## Finding the pressure for a target volume per atom in Ti3NbSi2Ge2 (Pmmm)

At which pressure does the volume per atom of Ti3NbSi2Ge2 (Pmmm) come to 15.022 Å³? The answer is found by calculations with PBEsol in GPAW 26.7.0. A deviation of up to 0.080 Å³ is accepted. The available settings are limited to 0, 4, 8 and 16 GPa.

The first run is at 0 GPa. It gives 15.216 Å³. The value so far is too high. Since pressure lowers the volume per atom, the next setting is taken from the side this points to. That setting is 4 GPa. It gives 14.793 Å³. Between 0 GPa and 4 GPa there is no further setting to try. The target of 15.022 Å³ falls between their two results, but both miss the tolerance. The best available setting is 0 GPa, which gives 15.216 Å³. A linear estimate puts the target at roughly 1.8 GPa.